The minimum direct gap of LiCl (rock salt) as a function of biaxial strain in the (001) plane

The question here: at what biaxial strain in the (001) plane does the minimum direct gap of LiCl (rock salt) reach 7.30 eV, within 0.02 eV? We answer it with r2SCAN calculations in the unnamed code. Only the settings -2, -1, 0, +1 and +2 % can actually be computed here.

We start at −1 % and get 7.34 eV.
The value is too high, and one run alone does not show the direction, so we add a run at +1 %. Result: 7.20 eV.
A linear estimate from the last two points puts the target near −0.4 %, so we run at 0 %, the closest setting, and get 7.29 eV.
That meets the target, so we stop after three runs.